### Share of Sr replaced by Mg and the lattice parameter a of SrO (rock salt)

The question addressed here is at which share of Sr replaced by Mg the lattice parameter a of SrO (rock salt) comes to 5.062 Å, allowing a deviation of 0.030 Å. Calculations with PBE+D3(BJ), run in VASP, are used to answer it. Because runs are possible only at 0, 25, 50 and 75 %, any setting outside this list lies beyond what the data set can address.

At 50 %, the starting point, the calculation yields 4.816 Å. Because the value falls short of the target and the right direction cannot be told from a single run, a second run is placed at 0 %, with the result 5.159 Å. According to a linear estimate based on the last two runs, the target is reached at about 14 %. The nearest available setting is 25 %, where the result is 5.006 Å. No available setting gives a result within the tolerance of the target. The two neighbouring settings 0 % and 25 % bracket 5.062 Å, and the closer of them, 25 %, gives 5.006 Å. A straight line between their results would reach the target at about 16 %.